Finding the strain along [0001] under uniaxial stress that gives SiGe2Sn (R3m) a chosen mean nearest-neighbour distance

For SiGe2Sn (R3m), the question is which strain along [0001] under uniaxial stress brings the mean nearest-neighbour distance to 2.486 Å within 0.001 Å. Calculations with GFN1-xTB in tblite were used to find out. In practice, runs were possible at the following settings and no others: -1.6, -0.8, 0, +0.8 and +1.6 %.

Starting at 0 % gives a value of 2.481 Å. It is known that stretching a crystal usually moves its atoms apart. As the result up to this point was too low, this pointed towards +1.6 %, which gave 2.489 Å.

A straight line through the last two runs reaches the target at about +1.00 %. The nearest available setting is +0.8 %, which gives 2.485 Å. This is close enough to 2.486 Å to meet the tolerance, and so the search ended.